I looked for the strain along [010] under uniaxial stress at which Pt8SeS7 (P1) has a density of 10.989 g/cm³, within 0.006 g/cm³. The runs used r2SCAN in VASP 6.6.1. The calculations can only be done at -1.6, -0.8, 0, +0.8 and +1.6 %, so those are the values to pick from.

The first run, at 0 %, gave 11.034 g/cm³. The value is too high. From physics, stretching a crystal usually lowers its density. So the next run uses +0.8 %. The result is 11.006 g/cm³. Drawing a straight line through the last two points gives about +1.29 %. The closest I could run was +1.6 %, which gave 10.978 g/cm³. Between +0.8 % and +1.6 % there is no other setting. The target of 10.989 g/cm³ is between their results, yet neither is within the tolerance. So I stop here. The closest is +1.6 %, at 10.978 g/cm³. Interpolating gives about +1.29 %.

The table below lists every run in order.

```
strain (%)  density (g/cm³)
0                    11.034
0.8                  11.006
1.6                  10.978
```